At which share of Zr replaced by Ru does the lattice parameter b of ZrO2 (P2_1/c) come to 5.2605 Å, within 0.0060 Å? Calculations with SevenNet-l3i5 in SevenNet are used to answer this. Calculations are available only at the following settings: 0, 6.25, 12.5 and 25 %.

The search begins at 25 %, which gives 5.1586 Å. With the first value too low at an end of the available range, all remaining settings lie on one side of it. Next comes 6.25 %, at which the result is 5.2605 Å. This value is acceptable, being within the tolerance, and the search concludes with two runs in all.